Control of density in MgCdPI (P3m1) by biaxial strain in the (0001) plane

Using PET-OMAD-S+D3(BJ) in UPET, runs at several settings of the biaxial strain in the (0001) plane are made until the density of MgCdPI (P3m1) lies within 0.005 g/cm³ of 4.315 g/cm³. Calculations are available only at -1, -0.5, 0 and +0.5 %.

The first run, at 0 %, gives 4.249 g/cm³.

Given that stretching a crystal usually lowers its density and that the present value is too low, the next run uses −0.5 %. Its result is 4.280 g/cm³.

The last two runs, joined by a straight line, point to about −1.06 %. At −1 %, the nearest available setting, the result is 4.312 g/cm³.

The target value 4.315 g/cm³ is reached within the tolerance, which ends the search.